# Films with (11-20) faces: locating a target surface energy

Among 11 films with (11-20) faces, which has a surface energy of 0.65 J/m², within 0.04 J/m²? We calculate the surface energy for one candidate after another with PBEsol in VASP. Earlier calculations give the following values of mean nearest-neighbour distance for the candidates.

| candidate | crystal structure | film | mean nearest-neighbour distance (Å) |
|---|---|---|---|
| V2Te2S(11-20) | P-6m2 | 7.5 Å | 2.41 |
| NiP2O6(11-20) | P-31m | 9.0 Å | 1.68 |
| PbS(11-20) | P6_3mc | 4.1 Å | 2.69 |
| Cs2O(11-20) | R-3m | 14.4 Å | 2.71 |
| CdHgS2(11-20) | R3m | 4.1 Å | 2.45 |
| Pb5Te2S3(11-20) | R-3m | 8.6 Å | 2.80 |
| MnZnTe2(11-20) | R3m | 4.3 Å | 2.58 |
| Al3Ga2Sb4As(11-20) | R3m | 6.4 Å | 2.60 |
| ZnCo(11-20) | WC type | 7.7 Å | 2.38 |
| Al2Ga2SbAs3(11-20) | R3m | 6.1 Å | 2.47 |
| NiSi2(11-20) | P-3m1 | 4.3 Å | 2.26 |

Earlier results for films with (11-20) faces show that those with a larger mean nearest-neighbour distance mostly have a lower surface energy. This guides the choice of the next candidate.

1. We begin with NiSi2(11-20) and obtain 1.27 J/m².
2. The value exceeds the target, so the choice moves to a larger mean nearest-neighbour distance. Al3Ga2Sb4As(11-20) (2.60 Å) gives 0.63 J/m².

The condition is satisfied, and the search is complete after two runs.